Tuning the volume per atom of Ti7CoCu8 (Pmm2) by strain along [001] under uniaxial stress

Problem: find the strain along [001] under uniaxial stress at which the volume per atom of Ti7CoCu8 (Pmm2) reaches 14.010 Å³ within 0.009 Å³. The volume per atom is calculated with MACE-MPA-0 in MACE. Only the settings -3, -1.5, 0, +1.5 and +3 % can be computed.

At 0 % the calculation yields 14.064 Å³. Present result: too high. Relevant relation: stretching a crystal usually gives it more volume. Next setting: -3 %. Result at -3 %: 13.968 Å³. A straight line through the two most recent runs puts the target at roughly -1.7 %. The next run uses -1.5 %, the closest possible setting, and yields 14.016 Å³. The deviation from 14.010 Å³ is within the tolerance. The search is complete after three runs.